### Which share of S replaced by Se brings the maximum zone-centre vibration frequency of PbS (rock salt) to a set value

At which share of S replaced by Se does PbS (rock salt) have a maximum zone-centre vibration frequency of 109.4 cm⁻¹, within 1.0 cm⁻¹? To find out, we run PBE calculations in GPAW at several settings. Here the available settings are 0, 25, 50, 75 and 100 %, and results exist for no others.

Starting at 25 %, the result is 101.9 cm⁻¹. This is too low, and with a single run it is not clear which way to go, so a second run is made at 0 %. It gives 108.9 cm⁻¹. With this result inside the tolerance, the search is finished.